### Screening crystals of three elements for a prescribed effective hole mass

The aim is to find, among 11 crystals of three elements, a crystal whose effective hole mass is 0.21 mₑ within 0.03 mₑ. Each candidate is calculated in turn with PBE+D3(BJ) in PySCF. Structure relaxation had been done separately with PBEsol.

The table below gives the band gap of each candidate. All values come from earlier calculations.

| candidate | band gap (eV) |
|---|---|
| Sr4TeS3 (Pm-3m) | 2.414 |
| Ba4Se3S (Pm-3m) | 2.011 |
| Li4SeS (R-3m) | 3.390 |
| In4AsP3 (Cm) | 0.341 |
| AgAu3O2 (R-3m) | 0.783 |
| Al2AsP (R3m) | 1.416 |
| Ba4SeS3 (Pm-3m) | 2.117 |
| Cs2IBr (Pmmm) | 3.850 |
| AlBAs2 (P-4m2) | 0.683 |
| Li8Se3O (Pm-3m) | 2.488 |
| Al4Sb3As (P-43m) | 0.775 |

Earlier results are available for crystals of three elements. They show that the effective hole mass mostly rises with the band gap, so a larger band gap points to a larger effective hole mass. This guides the selection.

1. Candidate 1 is Ba4Se3S. Its effective hole mass is 0.43 mₑ.
2. This result is too high, so the next candidate should have a smaller band gap. It is Al2AsP, with a band gap of 1.416 eV, and gives 0.28 mₑ.
3. A linear estimate gives a band gap of about 1.138 eV. Among the remaining candidates, AgAu3O2 comes closest at 0.783 eV. It gives 0.31 mₑ.
4. Contrary to the expected trend, AgAu3O2 lies further from the target. The band gap alone does not decide the outcome. Since the value is too high, In4AsP3 is taken next for its smaller band gap of 0.341 eV. The result is 0.07 mₑ.
5. From a straight line through the last two results, the target lies at a band gap of about 0.599 eV. The next candidate is AlBAs2, with 0.683 eV. Its result is 0.22 mₑ.

This value is within the tolerance. The search ends with this crystal, after five runs.